The degree of spin polarisation near the Fermi level of 9 crystals that contain niobium is calculated one candidate at a time, with LDA in GPAW 26.7.0, until one comes within 1 % of 29 %. These calculations used structures relaxed in advance with PBEsol.

The following table gives the known mean atomic mass of every candidate.

| candidate | mean atomic mass (u) |
|---|---|
| TaNbCrN3 (Imm2) | 61 |
| Nb2CrCN2 (Imm2) | 46 |
| NbMnSi (P-62m) | 59 |
| NbCrWN3 (Imm2) | 62 |
| Nb3Co3SiGe2 (P-62m) | 70 |
| Nb2FePt3 (R-3m) | 138 |
| TiNb2O6 (P-3m1) | 37 |
| NbCrCN (R3m) | 43 |
| NbCo2Pt (P4/mmm) | 101 |

For crystals that contain niobium, a higher mean atomic mass has in earlier results usually been accompanied by a lower degree of spin polarisation near the Fermi level. The next candidate was selected accordingly.

The first candidate is NbCo2Pt, with a calculated degree of spin polarisation near the Fermi level of 15 %. Since the result is too low, Nb3Co3SiGe2 is chosen next for its lower mean atomic mass of 70 u. Its calculated value is 4 %. Nb3Co3SiGe2 does not follow the rule of thumb, as its result lies further from the target. Factors other than the mean atomic mass thus contribute. The search proceeds. Since the result is too low, TiNb2O6 is chosen next for its lower mean atomic mass of 37 u. Its calculated value is 65 %. The straight line through the two latest results indicates a mean atomic mass of about 56 u. Among those left, NbMnSi, at 59 u, is nearest. It yields 29 %. Its value lies within the tolerance, and it is thus the crystal sought.